This part of the data set records a search for the biaxial strain in the (001) plane that brings the volume per atom of CeGd2O3 (I-4m2) to 19.59 Å³, to within 0.03 Å³, using calculations with MACE-MPA-0 in MACE. Calculations in this data set can be run only at 0, +1, +2 and +3 %, and no intermediate settings are available.

At 0 %, the starting point, the calculation yields 19.52 Å³.

The value so far was too low, and since stretching a crystal usually gives it more volume, the search moved to +1 %, which gave 19.68 Å³.

No setting met the tolerance. 0 % and +1 % are neighbouring settings whose results lie on either side of the target of 19.59 Å³, but neither comes close enough. The closer of the two is 0 %, with 19.52 Å³, and a straight line between the two results reaches the target at about +0.4 %.